Locating a target volume per atom among crystals that contain scandium

Which of 12 crystals that contain scandium has a volume per atom of 22.3 Å³, within 0.5 Å³? We answer this by calculating candidates one by one with WC in Quantum ESPRESSO. Below we list the mean atomic mass of all candidates, which is already known.

| candidate | structure | mean atomic mass (u) |
|---|---|---|
| ScSn3As4 | Pm-3m | 88 |
| La3ScO | Pm-3m | 96 |
| Sc3InO | Pm-3m | 53 |
| LuScF6 | P-3m1 | 42 |
| Sc2ZnIr | Heusler | 87 |
| ScAl2B3N6 | P31m | 18 |
| LiSc2Pt | Heusler | 73 |
| Sc2Ge2B | I4/mmm | 49 |
| Sc3TlC | Pm-3m | 70 |
| ScIn3 | Cu3Au type | 97 |
| LaScF6 | P-3m1 | 37 |
| ScBO3 | R-3c | 21 |

For crystals that contain scandium, a higher mean atomic mass mostly goes with a larger volume per atom, as earlier results show. We use this to choose among the candidates.

1. For Sc2ZnIr, the first candidate, the result is 17.0 Å³.
2. Being below the target, this points to a higher mean atomic mass, so we try ScIn3 at 97 u. It yields 22.1 Å³.

The result agrees with 22.3 Å³ within the tolerance, so this is the crystal that was sought.